The question is which biaxial strain in the (11-20) plane brings the volume per atom of Si3N4 (P31c) to 11.02 Å³, with a tolerance of 0.02 Å³. It is answered with PBE calculations in VASP 6.6.1. Results can be obtained for 0, +0.8, +1.6 and +2.4 %, and for no setting in between or beyond.

A first run at 0 % yields 10.68 Å³.

The next run uses +0.8 % and gives 10.79 Å³. It was chosen because the value so far is too low and stretching a crystal usually gives it more volume.

The last two runs define a straight line that meets the target at about +2.47 %. Running at the nearest available setting, +2.4 %, gives 11.03 Å³.

This run is within the tolerance. No further settings are tried.